**A target band gap among crystals of three elements**

Among 10 crystals of three elements, we looked for one with a band gap of 2.4 eV, allowing 0.1 eV, and evaluated the candidates one by one with PBE+D3(BJ) in GPAW 26.7.0. Earlier calculations provide the formation energy for the candidates, as summarised in the table.

| candidate | structure | formation energy (eV/atom) |
|---|---|---|
| KNbCl6 | I-4m2 | -1.59 |
| Hf2Se3S | Cm | -1.43 |
| TaSbF8 | Cmmm | -2.66 |
| FeSbS4 | Cm | -0.27 |
| ReMo3Se8 | Pmm2 | -0.55 |
| In4PbTe7 | P-3m1 | -0.26 |
| ScHS2 | Cmc2_1 | -1.35 |
| VWS4 | Cm | -0.97 |
| PtPI | P3m1 | -0.20 |
| YBiTe3 | R3m | -0.80 |

For crystals of three elements, earlier results show a smaller band gap mostly where the formation energy is higher, so this trend guides the search.

1. The first candidate is ReMo3Se8, whose band gap comes out as 0.0 eV.
2. Since the result is too low, we chose KNbCl6, whose formation energy is lower at -1.59 eV/atom, and obtained 2.0 eV.
3. The result is under the target, so the next choice was TaSbF8, with its lower formation energy of -2.66 eV/atom. It gives 2.4 eV.

This is within the tolerance, so the crystal sought has been found after three runs.